Finding a wanted band gap among films that contain lanthanum

We search 11 films that contain lanthanum for a band gap of 3.801 eV, within 0.100 eV. Each candidate is calculated in turn with PBE in VASP. Earlier calculations give the mean nearest-neighbour distance for each candidate. These values are listed below.

| candidate | crystal structure | film | mean nearest-neighbour distance (Å) |
|---|---|---|---|
| LaTaSi2O8(100) | I-4m2 | 3.5 Å | 1.734 |
| LaScO3(001) | Pnma | 5.7 Å | 2.103 |
| SrLaI4(001) | C2/c | 6.2 Å | 3.244 |
| LaBi(001) | rock salt | 6.7 Å | 3.281 |
| Na2LaLuS4(010) | C2/m | 10.1 Å | 2.713 |
| LaIn2Bi(111) | – | 9 Å, In at the surface | 3.309 |
| KLaAl8(010) | C2/m | 4.4 Å | 2.798 |
| LaYSb2(11-20) | R-3m | 6.8 Å | 3.096 |
| LaMn2Si2(101) | I4/mmm | 7.5 Å | 2.472 |
| LaBO3(010) | P2_1/m | 10.3 Å | 1.576 |
| La2LuYO6(11-20) | P3m1 | 7.6 Å | 2.222 |

Earlier data on films that contain lanthanum show a trend. A larger mean nearest-neighbour distance mostly comes with a smaller band gap.

1. We start with KLaAl8(010), which gives 0.000 eV.
2. This is too low. A crystal with a smaller mean nearest-neighbour distance is next: LaBO3(010), with 1.576 Å. It gives 3.780 eV.

This meets the target of 3.801 eV. The search ends here.